A density of 7.247 g/cm³, within 0.100 g/cm³, was sought among 16 crystals that contain selenium by calculating one candidate at a time with LDA in GPAW.

Known values of mean atomic mass for the candidates are given in the table.

\begin{tabular}{lrr}
\hline
candidate & structure & mean atomic mass (u) \\
\hline
Hg3Te2Se & P3m1 & 156 \\
Zn3CdSe4 & Cm & 78 \\
Mg2Zn2SeS3 & P3m1 & 44 \\
GaInSe2 & P-6m2 & 86 \\
GaSe & P-6m2 & 74 \\
Mg3HgSe4 & P-43m & 74 \\
MgZn2SeS2 & I-4m2 & 50 \\
ScRhSe & half-Heusler & 76 \\
ZnGaInSe4 & I-4 & 81 \\
ScInSeO2 & P2/m & 54 \\
Rb2AlInSe4 & I-42m & 79 \\
VCu3Se3S & R3m & 64 \\
AlGaTeSe & P3m1 & 76 \\
GeBi2Se4 & I-4m2 & 115 \\
GeSeS & Pc & 61 \\
ZnHgSe2 & P3m1 & 106 \\
\hline
\end{tabular}

For crystals that contain selenium, earlier results indicate that the density is mostly higher where the mean atomic mass is higher. This was taken into account when the candidates were chosen.

The search was begun with Mg2Zn2SeS3, for which 3.520 g/cm³ was obtained. A crystal with a higher mean atomic mass was needed after this low value, and GeBi2Se4, at 115 u, was calculated, giving 7.313 g/cm³. This crystal was therefore identified as the one sought, after two runs.